13 crystals that contain arsenic are candidates. Target effective electron mass: 0.57 mₑ, within 0.02 mₑ. Each is calculated in turn with r2SCAN+D3(BJ)-ATM in the unnamed plane-wave code. From earlier calculations, the candidates have the following band gaps.

| candidate | band gap (eV) |
|---|---|
| Al2SbAs (P3m1) | 1.0 |
| CaAlAsO (P6_3mc) | 2.5 |
| Al3AsP2 (P3m1) | 1.7 |
| As2SeSBrCl (Pm) | 1.5 |
| SrCa2As2 (P-3m1) | 1.9 |
| Ga5SbAs4 (Imm2) | 0.6 |
| Al5SbAs4 (Imm2) | 1.2 |
| Zn3Al3SbAs2Se3 (Cm) | 1.5 |
| In4AsP3 (P3m1) | 0.8 |
| Ca2AsH3O6 (P-62m) | 1.6 |
| In4As3P (Cmm2) | 0.4 |
| Ag2AsPN4 (I-4) | 1.7 |
| Al5GaIn2As8 (I-4m2) | 1.4 |

For crystals that contain arsenic, earlier results link a larger band gap mostly to a larger effective electron mass, which guides the next choice.

In4As3P first: 0.03 mₑ. That is too low, so the next candidate has a larger band gap: SrCa2As2, with 1.9 eV. It gives 0.71 mₑ. Linear estimate from the last two results: band gap about 1.6 eV. Closest remaining is Ca2AsH3O6, at 1.6 eV, giving 0.58 mₑ. This is the crystal sought, found after three runs.